Among 13 films that contain selenium, a minimum direct gap of 2.7 eV (tolerance 0.1 eV) is sought. Each candidate is calculated in turn with PBE using GPAW. The table lists the mean nearest-neighbour distance of every candidate, taken from earlier calculations.

| candidate | crystal structure | film | mean nearest-neighbour distance (Å) |
|---|---|---|---|
| Pb5SeS4(010) | C2/m | 4.3 Å | 2.738 |
| MgZnSeS(11-20) | P3m1 | 6.1 Å | 2.366 |
| GePbSe2(110) | P4/mmm | 11.9 Å | 2.709 |
| NaAgSe(110) | – | 10 Å, Ag at the surface | 2.779 |
| Cd3Te2Se(010) | Imm2 | 13.8 Å | 2.722 |
| Mg2GeSe3(11-20) | P-3m1 | 3.9 Å | 2.537 |
| Zn3Se2S(10-10) | P6_3mc | 10.3 Å | 2.376 |
| HgSe(10-10) | P3_221 | 8.7 Å | 2.520 |
| Pb6SeS5(100) | C2/m | 12.8 Å | 2.777 |
| Ga4Se5S(010) | – | 12 Å, S at the surface | 2.367 |
| LiGaSe2(11-20) | R3m | 12.2 Å | 2.393 |
| Zn3Te2Se(11-20) | P3m1 | 6.4 Å | 2.529 |
| BeSe(11-20) | wurtzite | 7.3 Å | 2.178 |

Earlier results for films that contain selenium show that those with a larger mean nearest-neighbour distance mostly have a smaller minimum direct gap. This guides the choice.

For NaAgSe(110), the first candidate, the minimum direct gap comes out as 0.6 eV. To bring the value up, BeSe(11-20) is taken next, with a smaller mean nearest-neighbour distance of 2.178 Å. It gives 3.2 eV. From the last two points, a linear estimate points to a mean nearest-neighbour distance of roughly 2.294 Å. MgZnSeS(11-20), with 2.366 Å, is the nearest candidate left. Its result is 2.7 eV. This crystal meets the criterion, so no further candidates are checked.